The question is which of 12 tin-doped crystals has a maximum gap near the Fermi level of 2.115 eV within 0.100 eV. To answer it, we calculate the maximum gap near the Fermi level with PBEsol in VASP 6.6.1, taking the candidates one by one. The table below gives the distance to the site's neighbours of every candidate, taken from earlier calculations.

| candidate | crystal structure | defect | mean distance to neighbours (Å) |
|---|---|---|---|
| YVO4 | I4_1/amd | Sn-doped, cell of 36 atoms | 1.9312 |
| Al4AsP3 | I-42m | Sn-doped, −0.5% biaxial strain in the (001) plane, cell of 32 atoms | 2.6079 |
| Ga2In5P7 | Imm2 | Sn-doped, cell of 28 atoms | 2.5779 |
| K2Al2Sb2O7 | P-3m1 | Sn-doped, cell of 26 atoms | 1.9665 |
| YSc3O6 | R3 | Sn-doped, cell of 40 atoms | 2.2083 |
| Al2GaSb3 | P3m1 | Sn-doped, cell of 24 atoms | 2.6357 |
| Si3Ge3N8 | Pm | Sn-doped, cell of 28 atoms | 1.9821 |
| Na3SbO4 | P-43n | Sn-doped, cell of 32 atoms | 1.9725 |
| Sc4InN5 | I4/m | Sn-doped, cell of 40 atoms | 2.2387 |
| LaFeSb2O6 | R3 | Sn-doped, cell of 30 atoms | 2.4313 |
| BaSrTi2O6 | Cm | Sn-doped, cell of 30 atoms | 2.0504 |
| Al6Sb3As2P | P31m | Sn-doped, cell of 36 atoms | 2.7379 |

For tin-doped crystals, earlier results suggest that the distance to the site's neighbours and the maximum gap near the Fermi level tend to move in opposite directions: a larger distance to the site's neighbours mostly comes with a smaller maximum gap near the Fermi level. This helps us choose among the candidates. For the first candidate, Sn-doped K2Al2Sb2O7, the maximum gap near the Fermi level comes to 2.309 eV. As the last result is too high, we pick Sn-doped BaSrTi2O6, whose distance to the site's neighbours of 2.0504 Å is larger, and find 2.168 eV. With this result inside the tolerance, we have found the crystal we were looking for.